For Nb2AlC (P6_3/mmc), the biaxial strain in the (0001) plane that gives a mean nearest-neighbour distance of 2.3617 Å within 0.0005 Å is determined with PET-OMat-S, using UPET. No settings other than -1.5, -0.75, 0, +0.75 and +1.5 % can be used for runs.

At 0 %, a value of 2.3654 Å is obtained in the first run. Because stretching a crystal usually moves its atoms apart, and the value so far is too high, the search was moved to -0.75 %. A value of 2.3629 Å was found. The last step went the right way but not far enough, so -1.5 %, further on, is run next. It gives 2.3603 Å. No setting gives a result within the tolerance. The target of 2.3617 Å lies between the results for the neighbouring settings -1.5 % and -0.75 %, but neither is close enough. The closest is -0.75 %, with 2.3629 Å. A straight line between the two results reaches 2.3617 Å at about -1.10 %.